Screening of crystals that contain copper by formation energy

A search was made among 13 crystals that contain copper for a formation energy of -1.506 eV/atom, within 0.060 eV/atom, with each candidate calculated in turn using PBE in VASP 6.6.1. The following table records the mean nearest-neighbour distance of the candidates, taken from calculations made earlier.

```
candidate   structure  mean nearest-neighbour distance (Å)
Ni4CuPdSn2       R-3m                                 2.56
AlCuNCl          P3m1                                 2.04
ScAlCu2O4        C2/m                                 1.90
Na3CuBr4        P-43m                                 2.64
Co7Cu3           P3m1                                 2.46
CuO         rock salt                                 2.12
AlCuAgPt         Pmmm                                 2.67
Cd2CuAg        P4/mmm                                 2.83
Cu3Bi2PS6       P-3m1                                 2.60
CoCuSe2          P3m1                                 2.33
AlCu5            P2/m                                 2.57
NbCu3SeS3         R3m                                 2.35
Co2Cu2Ag          R3m                                 2.56
```

The choice of candidates was guided by earlier results for crystals that contain copper, in which the formation energy was mostly higher where the mean nearest-neighbour distance was larger. CuO was calculated first, and its formation energy was found to be -0.433 eV/atom. The value lay above the target, so the search moved to a smaller mean nearest-neighbour distance. For ScAlCu2O4, with 1.90 Å, the calculation gave -2.180 eV/atom. By a linear estimate from the two latest results, the target corresponds to a mean nearest-neighbour distance of about 1.98 Å. The closest remaining candidate, AlCuNCl at 2.04 Å, yielded -0.746 eV/atom. The search, which comprised three runs in total, did not produce the wanted crystal. Its guiding rule and the results obtained up to that point required a mean nearest-neighbour distance from 1.90 Å to 2.04 Å, and no remaining candidate met this condition. The nearest result, -2.180 eV/atom, belonged to ScAlCu2O4.